We search 9 crystals of space group P-4m2 for a minimum optical phonon frequency of 16.19 cm⁻¹, within 3.00 cm⁻¹. Each candidate needs its own calculation. These use PET-MAD-S 1.6 in UPET 0.3.1. Previous calculations provide the bulk modulus for all candidates. They are listed in the following table.

| candidate | bulk modulus (GPa) |
|---|---|
| AlIn5As6 | 57.74 |
| GaAlSb2 | 49.95 |
| Ga2SbP | 60.86 |
| Ge3C | 103.28 |
| ZnCdSe2 | 54.02 |
| GaAlAs2 | 66.58 |
| Al4As3P | 70.35 |
| Hg4Te3S | 41.63 |
| GaAlP2 | 79.47 |

Earlier results for crystals of space group P-4m2 show a trend. Those with a higher bulk modulus mostly have a higher minimum optical phonon frequency. We use this to choose the next candidate.

1. Ga2SbP is calculated first. Its minimum optical phonon frequency is 78.44 cm⁻¹.
2. The last result is too high. We therefore try Hg4Te3S, whose bulk modulus of 41.63 GPa is lower. This gives 16.80 cm⁻¹.

This crystal meets the tolerance. The search ends after two runs.